**Strain along [100] under uniaxial stress as a handle on the volume per atom of K2Si4O9 (P-1)**

I looked for the strain along [100] under uniaxial stress that brings the volume per atom of K2Si4O9 (P-1) to 16.45 Å³, within 0.02 Å³, using MACE-MPA-0 in MACE. The calculations can only be done at -2.4, -1.6, -0.8 and 0 %. Any answer has to come from that set.

The first run, at 0 %, gives 16.84 Å³. As the value is too high and stretching a crystal usually gives it more volume, the search shifts to −1.6 %. That run gave 16.59 Å³.

The linear estimate from the last two runs is about −2.50 %. I used the nearest available setting, −2.4 %, and got 16.46 Å³. That's within the tolerance, so the search is done.